This section traces a search for the strain along [100] under uniaxial stress at which the volume per atom of Sr2ZrHfN4 (C2/m) equals 14.55 Å³, within 0.02 Å³, based on PBEsol calculations performed in VASP. It should be kept in mind that the calculations were restricted to 0, +1.5, +3 and +4.5 %.

We begin at 0 %, where the calculation yields 14.13 Å³. The current value is too low, and the physics offers a clear guide here: stretching a crystal usually gives it more volume. Following this, the search turns to +1.5 %, where the value is 14.26 Å³. A straight line through the last two runs reaches the target at about +4.8 %. The nearest available setting is +4.5 %, which gives 14.55 Å³. This meets the target of 14.55 Å³ within the tolerance, which concludes the search after three runs.